**RbPbCl3 (cubic perovskite): adjusting pressure to reach a given band gap**

This entry determines, by GLLB-SC calculations in GPAW 26.7.0, the pressure at which RbPbCl3 (cubic perovskite) attains a band gap of 3.09 eV within 0.05 eV. The structures used here had been relaxed beforehand with r2SCAN, not with the method of the calculations themselves. Calculations can be done at 0, 0.5, 1 and 2 GPa and at no other settings.

At 0 GPa the result is 3.51 eV. The first run used a setting at one end of the available range, and its result was too high. Only the settings on one side of it are left, so I run 0.5 GPa next. It gives 3.37 eV. The direction was right but the step too short. At 2 GPa, further on, the result is 2.99 eV. I choose 1 GPa next, a setting between 0.5 GPa and 2 GPa, whose results enclose the target. It yields 3.24 eV. The target of 3.09 eV lies between the results for 1 GPa and 2 GPa, which are neighbouring settings, but neither result is within the tolerance. The closest is 2 GPa, with 2.99 eV. A straight line between the two results reaches the target at about 1.60 GPa.

Below, in order of execution, are all the runs covered in this entry.

```
pressure (GPa),band gap (eV)
0,3.51
0.5,3.37
2,2.99
1,3.24
```